## Finding the share of P replaced by Sb that gives GaP (wurtzite) a target mean nearest-neighbour distance

For GaP (wurtzite), the share of P replaced by Sb giving a mean nearest-neighbour distance of 2.468 Å within 0.020 Å is sought through BEEF-vdW calculations in VASP 6.6.1. We considered exclusively the values 0, 25, 50, 87.5 and 100 %.

A first calculation at 100 % returns 2.706 Å. Here the first setting, taken from one end of the range, gave too high a result. Consequently, the search moves to 50 %, which gives 2.478 Å. This lies within the tolerance of the target, so the search ends after two runs.